The task is to find, among 13 crystals of three elements, a crystal whose Debye temperature is 743 K to within 20 K. The Debye temperature is computed with HSE06 in VASP 6.6.1, one crystal after another.

The mean nearest-neighbour distance of every candidate is already known from previous calculations. The values are collected here:

```
candidate	structure	mean nearest-neighbour distance (Å)
KTaO3	R-3	2.0801
CaSiO3	cubic perovskite	1.9328
Mg2SeS	P-4m2	2.4903
LiMgAs	half-Heusler	2.6667
Mg4Se3S	P-43m	2.5095
ScInS2	R-3m	2.7371
GaAlN2	P3m1	1.9017
AlCuSe2	I-42d	2.4112
HfIrSb	half-Heusler	2.7146
Cd2TeS	I-42d	2.6344
NbCoSi	half-Heusler	2.4078
CdGeP2	I-42d	2.3920
NbRuAs	half-Heusler	2.5535
```

Previous results for crystals of three elements indicate that the Debye temperature is mostly lower when the mean nearest-neighbour distance is larger. That helps us choose among the candidates.

We start with AlCuSe2 and obtain 301 K. The result is below target, so GaAlN2, with a smaller mean nearest-neighbour distance of 1.9017 Å, is next. It gives 754 K. That makes it the crystal we set out to find.